We want to know at which pressure the minimum optical phonon frequency of SnPb2Se3 (P-3m1) comes to 48.83 cm⁻¹, allowing 0.70 cm⁻¹ either way. MACE-MPA-0 calculations in MACE will tell us. Keep in mind that runs exist for 0, 1, 2, 3 and 4 GPa only.

Starting at 0 GPa, we obtain 37.62 cm⁻¹. With 1 GPa, the next run gives 44.14 cm⁻¹. This is the only direction left, because the first run used the last setting at one end of the range and its value was too low. A linear estimate based on the last two runs points to about 1.7 GPa. We take the nearest available setting, 2 GPa, which gives 46.61 cm⁻¹. Fitting a straight line through the last two runs gives about 2.9 GPa for the target. The next run is therefore at 3 GPa, the nearest available setting, and gives 48.95 cm⁻¹. This is within the tolerance, so the search ends here.

The table below lists all the runs described above, in the order in which they were made.

\begin{tabular}{lr}
\hline
pressure (GPa) & min. optical phonon at Γ (cm⁻¹) \\
\hline
0 & 37.62 \\
1 & 44.14 \\
2 & 46.61 \\
3 & 48.95 \\
\hline
\end{tabular}